Searching crystals of space group R3m that contain sulfur for a chosen volume per atom

This search goes through 13 crystals of space group R3m that contain sulfur to find a volume per atom of 18.3 Å³, within 0.6 Å³. One candidate is calculated at a time, using PBE in VASP 6.6.1.

The mean atomic mass is already known for every candidate:

```
candidate,mean atomic mass (u)
ZnHgTeS,106.41
CuBS2,34.62
Zn4HgS5,62.24
CdS,72.23
ZnPb3Se3S,119.49
SrCaTeS,71.84
Zn3Be2SeS4,42.14
Cd4SeS3,78.10
MgZn3CdS5,49.32
Cd5Hg3Se4S4,100.50
ZnBeTeS,58.51
Co3Si2SeS,49.14
ZrSn3TeS7,66.61
```

Earlier results for crystals of space group R3m that contain sulfur show that those with a higher mean atomic mass mostly have a larger volume per atom. This guides the choice of the next candidate. The first calculation, for ZnBeTeS, gives 21.7 Å³. The result is above the target. A crystal with a lower mean atomic mass is next, Zn3Be2SeS4 at 42.14 u, and it gives 18.5 Å³. That settles it: this is the crystal that was looked for.